### Biaxial strain in the (001) plane and the density of ZrTiN2 (P4/mmm)

For ZrTiN2 (P4/mmm), which biaxial strain in the (001) plane gives a density of 6.68 g/cm³ within 0.01 g/cm³? Calculations with PET-OMAD-S in UPET decide. Restriction: the setting is limited to -2.4, -1.6, -0.8 and 0 %.

First result, at 0 %, is 6.51 g/cm³.

Result so far: too low. Known relation: stretching a crystal usually lowers its density. Next setting accordingly: -0.8 %. Value: 6.60 g/cm³.

Estimate (straight line, last two runs): -1.51 %. Available setting closest to it: -1.6 %, with 6.68 g/cm³.

This is close enough to the target, and the search ends here after three runs.